**Searching crystals of space group Immm for a chosen formation energy**

We're looking among 12 crystals of space group Immm for one with a formation energy of -1.424 eV/atom, give or take 0.080 eV/atom. Each candidate is calculated with PBE in VASP 6.6.1, one after the other.

So before starting, here is the mean nearest-neighbour distance of each candidate, as found in earlier calculations.

| candidate | mean nearest-neighbour distance (Å) |
|---|---|
| ZrTi2V2N5 | 2.09 |
| AlCu2Ag2 | 2.68 |
| Ni2Pt | 2.58 |
| ZnCd2O3 | 2.25 |
| Al2Sn | 2.92 |
| Pt2Rh | 2.76 |
| Fe2MoB4 | 1.94 |
| TiRu2GeO8 | 1.93 |
| TiSiSn2O8 | 1.89 |
| HfGeSn2O8 | 2.00 |
| YIn2N3 | 2.35 |
| HfSn3O8 | 2.09 |

Earlier results for crystals of space group Immm show that those with a larger mean nearest-neighbour distance mostly have a higher formation energy. That gives us a way to choose the next candidate.

For the first run we take HfGeSn2O8 and get -2.061 eV/atom. We're under the target, so the next candidate should have a larger mean nearest-neighbour distance. ZnCd2O3 has 2.25 Å, and it comes out at -1.065 eV/atom. Too high. We go to a smaller mean nearest-neighbour distance and take ZrTi2V2N5, whose mean nearest-neighbour distance is 2.09 Å. That gives -1.393 eV/atom. That is within the tolerance, so this crystal is the one we were looking for, found after three runs.